We sought to identify which of 9 crystals with the zinc-blende structure has an effective electron mass of 0.163 mₑ, to within 0.010 mₑ, by calculating the effective electron mass of one candidate at a time with PBE in FLEUR. Prior to these calculations, all structures were relaxed with r2SCAN.

Prior calculations have established the minimum direct gap of all the candidates, and we summarise them as follows.

```
candidate  minimum direct gap (eV)
ZnTe                         1.227
AlP                          3.252
GaAs                         0.476
CdTe                         0.664
AlAs                         1.987
BeTe                         3.640
AgI                          1.340
GaN                          1.773
BAs                          3.275
```

Earlier data for crystals with the zinc-blende structure suggest that the minimum direct gap and the effective electron mass vary together: where the minimum direct gap is larger, the effective electron mass is mostly larger as well. The choice of candidates followed this pattern.

For the first candidate, BeTe, the calculation gave 0.363 mₑ.

The result lies above the target. The next candidate, GaN, has a smaller minimum direct gap (1.773 eV) and gave 0.161 mₑ.

As the value lies within the tolerance, this is the crystal sought, found after two runs.